### The in-plane stress of TiNbAlC (P-6m2) as a function of biaxial strain in the (0001) plane

For TiNbAlC (P-6m2), we want the biaxial strain in the (0001) plane at which its in-plane stress equals -1.512 GPa within 0.300 GPa. Runs with optB88-vdW in VASP 6.6.1 settle this. Only the settings -1, -0.5, +0.5 and +1 % were available for the calculations.

We start at +0.5 %, which gives 1.610 GPa.

The value so far is too high. Since more stretching needs more tensile stress, the next setting should lie on the side that corrects this, so we try -1 %, which gives -3.512 GPa.

A linear estimate from the last two runs puts the target near -0.41 %, so we run at -0.5 %, the closest setting available, and get -1.710 GPa.

Since the result now agrees with the target within the tolerance, no further runs are needed.